In this example we want to find the biaxial strain in the (0001) plane at which the Fermi velocity of ZrTe2 (CdI2 type) comes to 5.3 ×10⁵ m/s, within 0.1 ×10⁵ m/s. We answer this with calculations using r2SCAN+rVV10 in VASP. The geometry of each crystal was taken from a previous relaxation, which used PBE+D3(BJ) as its method. Only -2, -1, 0, +1 and +2 % are available as settings for the runs, and any answer must be chosen from among them.

We begin with a first run at -2 %, which gives 5.9 ×10⁵ m/s. Since the first run sat at the edge of the available settings and its value was too high, all remaining candidates lie on one side. Of these, -1 % comes next, and it gives 5.6 ×10⁵ m/s. The last two runs define a straight line that crosses the target at around 0.0 %. At 0 %, the closest setting to that, the result is 5.3 ×10⁵ m/s. The result lies within the tolerance, which means the search is finished. Reaching 5.3 ×10⁵ m/s took three runs.